## Finding the share of S replaced by Se that gives TaS2 (single layer) a chosen mean nearest-neighbour distance

At which share of S replaced by Se does the mean nearest-neighbour distance of TaS2 (single layer) come to 2.4627 Å, within 0.0040 Å? The following runs with PBEsol in GPAW 26.7.0 settle this. Runs are limited to 0, 16.7, 66.7, 83.3 and 100 %, and no other setting can be chosen.

We start at 83.3 % and obtain 2.5251 Å.
Since the result is too high and a single point says nothing about the direction, we add a run at 66.7 %, which gives 2.5102 Å.
A straight line through the last two runs reaches the target at about 14 %. The nearest setting available is 16.7 %, which gives 2.4692 Å.
The result moved toward the target without reaching it, so the next run goes further, to 0 %, and gives 2.4600 Å.
That is close enough to 2.4627 Å to fall within the tolerance, and the search stops after four runs.